Screening of crystals that contain caesium for a target volume per atom

A volume per atom of 48.0 Å³, within 1.0 Å³, is sought among 10 crystals that contain caesium. For this purpose, the candidates are calculated individually with UPET at the PET-OMat-S+D3(BJ) level.

The table below summarizes the mean atomic mass of each candidate, which does not need to be calculated.

| candidate | structure | mean atomic mass (u) |
|---|---|---|
| CsCdP | P4/nmm | 92.10 |
| CsI | CsCl type | 129.91 |
| CsK2Sb | Heusler | 83.22 |
| CsKSn2Cl6 | P4/mmm | 62.21 |
| CsSnI3 | P4/mbm | 126.46 |
| CsMgF3 | cubic perovskite | 42.84 |
| CsSnBr3 | cubic perovskite | 98.27 |
| Cs2SrZnBr6 | I4/m | 89.82 |
| CsRb3H4 | Pm-3m | 49.17 |
| Cs2BiPO4 | C2 | 71.22 |

For crystals that contain caesium, a higher mean atomic mass has been found in earlier results to go mostly with a larger volume per atom, and the selection was guided accordingly. The first candidate is CsMgF3, for which a volume per atom of 15.0 Å³ is obtained. With the result below the target, CsI is selected next for its higher mean atomic mass of 129.91 u. This yields 47.7 Å³. As this value lies within the tolerance of the target, the search among the crystals was concluded with this candidate.